Films with (11-20) faces: looking for a chosen ionisation energy

Among 9 films with (11-20) faces I want to find one with an ionisation energy of 6.882 eV, within 0.070 eV. The ionisation energy is computed with HSE06@PBE in GPAW for one candidate after another. I should add that the structures themselves were relaxed earlier with PBE, not with the method used for these values.

Here is the band gap of each candidate, as found in earlier calculations.

\begin{tabular}{lrrr}
\hline
candidate & crystal structure & film & band gap (eV) \\
\hline
GaAlAs2(11-20) & P3m1 & 10.1 Å & 1.94 \\
Al2InP3(11-20) & P3m1 & 4.0 Å & 2.91 \\
LaLuO3(11-20) & – & 8 Å, La at the surface & 4.34 \\
AlIn2AsP2(11-20) & P3m1 & 10.4 Å & 1.72 \\
Cd2SeS(11-20) & R3m & 4.3 Å & 2.81 \\
MgSiO3(11-20) & R3c & 9.8 Å & 5.25 \\
Si5Ge(11-20) & P3m1 & 7.8 Å, H-capped & 1.87 \\
Al2GaSb3(11-20) & P3m1 & 4.4 Å & 1.88 \\
K4ZnP2(11-20) & R-3m & 11.3 Å & 1.15 \\
\hline
\end{tabular}

Within films with (11-20) faces, earlier results point to a trend: the band gap and the ionisation energy mostly increase together. I choose the next candidate with this in mind.

For Si5Ge(11-20), the first candidate, I find 5.108 eV.

The result is too low. The next candidate should have a larger band gap, so I take LaLuO3(11-20), with 4.34 eV, and obtain 5.467 eV.

Since the value lies below the target, I choose a crystal with a larger band gap. This is MgSiO3(11-20) (5.25 eV), which gives 7.815 eV.

This is where the search ends without a match. The rule and the results both point to a band gap between 4.34 eV and 5.25 eV, and no untried candidate has one there. The nearest result belongs to MgSiO3(11-20), at 7.815 eV.